Worked example: the strain along [010] under uniaxial stress at which Zn4SiGe3N8 (P1) reaches a given volume per atom

For Zn4SiGe3N8 (P1) we seek the strain along [010] under uniaxial stress that brings its volume per atom to 11.40 Å³, allowing a tolerance of 0.01 Å³. The calculations are run with r2SCAN+D3(BJ) in the unnamed code. Only the settings -2.4, -1.2, 0, +1.2 and +2.4 % can be computed. Intermediate values are not available.

At 0 % the calculation gives 11.53 Å³.

Our value is too high at this stage. Since stretching a crystal usually gives it more volume, the next setting to try is -1.2 %, and it gives 11.46 Å³.

The straight line through the last pair of points crosses the target at about -2.2 %, so the next run is at -2.4 %, the nearest setting. It yields 11.39 Å³.

This meets the target of 11.40 Å³ within the tolerance, and the search ends after three runs.